# Worked problem: a target effective electron mass among crystals that contain nickel

Using PBEsol in Quantum ESPRESSO, candidates among 12 crystals that contain nickel are calculated one by one until one has an effective electron mass within 0.1 mₑ of 3.3 mₑ.

Known minimum direct gaps of the candidates, from earlier calculations, are listed below.

| candidate | minimum direct gap (eV) |
|---|---|
| HfNiSi (half-Heusler) | 1.1 |
| Ti2AlNi2Sb (R3m) | 0.5 |
| TiNiSn (half-Heusler) | 1.2 |
| Rb2NiF6 (Fm-3m) | 1.8 |
| CsRbNiF6 (F-43m) | 1.8 |
| YNiSb (half-Heusler) | 1.3 |
| SrNiO3 (P6_3mc) | 1.4 |
| ZrNiGe (half-Heusler) | 1.0 |
| Hf4NiPt3Ge4 (R3m) | 1.3 |
| Rb2Ni3S4 (Fmmm) | 0.9 |
| Zr4NiPt3Ge4 (R3m) | 1.3 |
| TiNiGe (half-Heusler) | 1.4 |

To choose the next candidate, use the trend seen earlier for crystals that contain nickel: those with a larger minimum direct gap mostly have a larger effective electron mass.

Starting with TiNiSn, the result is 0.8 mₑ. The result lies below the target, so Rb2NiF6, whose minimum direct gap is larger at 1.8 eV, is tried. It gives 3.3 mₑ. Match found. The search is complete after two runs.